At what biaxial strain in the (0001) plane does the mean nearest-neighbour distance of TiWSiC (R3m) reach 2.230 Å, within 0.001 Å? Calculations with PET-MAD-S 1.6 in UPET 0.3.1 answer this. The choice of setting is limited to -2.4, -1.2, 0, +1.2 and +2.4 %.

First run: 2.236 Å at 0 %.

The value so far is too high. It is known that stretching a crystal usually moves its atoms apart. The next setting is therefore −1.2 %. It gives 2.232 Å.

Still short of the target, though the last step helped. The search goes on to −2.4 %. There the value is 2.230 Å.

This is within the tolerance of the target. The search ends.